# Exercise: screening crystals of space group Cm for a target band gap

Our target is a band gap of 0.444 eV, with a tolerance of 0.100 eV. The candidates are 12 crystals of space group Cm. We compute their band gaps one by one with revPBE in GPAW. All crystal structures had been optimized with PBE before the calculations.

The mean atomic mass of each candidate is already known. It is listed below.

```
candidate   mean atomic mass (u)
Ta5NbW6                      175
AlGa3O6                       33
LaLuTa2S8                     78
Sc2Al3BN6                     22
Ge3TeSeS                      76
CdSn2O3                       66
AlIn2Sb2As                    96
In3BAs2P2                     71
Sc2GeSnTe5                   102
Al5GaP6                       33
AlGaIn3P5                     60
Ba3Ti2SnO9                    51
```

Among crystals of space group Cm, a higher mean atomic mass mostly goes with a smaller band gap. This is known from earlier results. It helps us choose the next candidate.

1. Step 1: calculate Ge3TeSeS. The result is 0.590 eV.
2. The last result lies above the target. We pick LaLuTa2S8, since its mean atomic mass of 78 u is higher. Its result is 0.500 eV.

The value matches the target within the tolerance. This crystal is the one sought, found after two runs.